I looked for a crystal among 11 films that contain sulfur with an ionisation energy of 6.0 eV, give or take 0.1 eV. Each candidate was calculated in turn with PBE+D3 in CP2K. All structures come from an earlier relaxation with PBEsol.

I collected the band gap of the candidates from earlier calculations in this table:

```
candidate,crystal structure,film,band gap (eV)
Zn3Cd2Te2S3(11-20),R3m,4.1 Å,2.554
Zn2SeS(11-20),P3m1,7.8 Å,2.480
KCu3S2(100),C2/m,13.2 Å,0.254
Na3PS4(001),I-43m,13.8 Å,2.425
ZnHg2Te2S(010),Imm2,8.8 Å,0.551
Hg2SeS(11-20),P3m1,4.3 Å,1.584
Mg2ZnS3(11-20),P-3m1,7.3 Å,1.638
CdSO4(100),Pmn2_1,9.8 Å,2.995
KHS(010),P2_1/m,9.7 Å,3.161
Li2Ga2Se3S(010),Cm,9.8 Å,1.050
ZnS(11-20),R3m,7.6 Å,2.754
```

I chose the next candidate using a trend from earlier results for films that contain sulfur: where the band gap is larger, the ionisation energy is mostly higher as well. I began with Li2Ga2Se3S(010) and got 5.5 eV. Too low. I moved to Hg2SeS(11-20), whose band gap is larger at 1.584 eV, and got 5.5 eV. That is too low, so next is a crystal with a larger band gap: Na3PS4(001), with 2.425 eV. It gives 5.8 eV. Linear estimate: band gap of about 2.986 eV. Nearest candidate left: CdSO4(100) (2.995 eV), result 7.7 eV. From a linear estimate over the last two runs, the band gap should be about 2.485 eV. The closest remaining candidate is Zn2SeS(11-20) at 2.480 eV, which gives 6.0 eV. This crystal fits the target within the tolerance, and I stopped the search after five runs.